## Identification of a crystal with a prescribed band gap among crystals of space group I-4

Calculations with PBEsol in the unnamed code are performed on one candidate at a time to find which of 10 crystals of space group I-4 has a band gap of 1.14 eV, within 0.08 eV. Each candidate's mean atomic mass, already known, is given in the table below.

```
candidate   mean atomic mass (u)
ZnAl2Se4                      62
NaAuRe2O8                     60
Zn2SiSnP4                     50
GaCu2BiSe4                    90
MgCd2HgTe4                   120
Cd2SiGeAs4                    78
BaCaW2S8                      67
GaCuHg2Te4                   131
SrCaTiPtO6                    47
ScAsO4                        31
```

Among crystals of space group I-4, a higher mean atomic mass has been found in earlier results to go mostly with a smaller band gap, and the selection was guided accordingly.

The first crystal examined is GaCu2BiSe4, and its band gap is 0.67 eV.

The result lies below the target. Accordingly, Cd2SiGeAs4, whose mean atomic mass of 78 u is lower, is calculated next and gives 0.15 eV.

The rule of thumb is not borne out by Cd2SiGeAs4, whose result lies further from the target. Factors other than the mean atomic mass are evidently involved, and further candidates are calculated. To raise the result, a crystal with a lower mean atomic mass is selected: Zn2SiSnP4 (50 u). Its calculation yields 1.08 eV.

This crystal is therefore the one that was sought, and the search was concluded after three runs.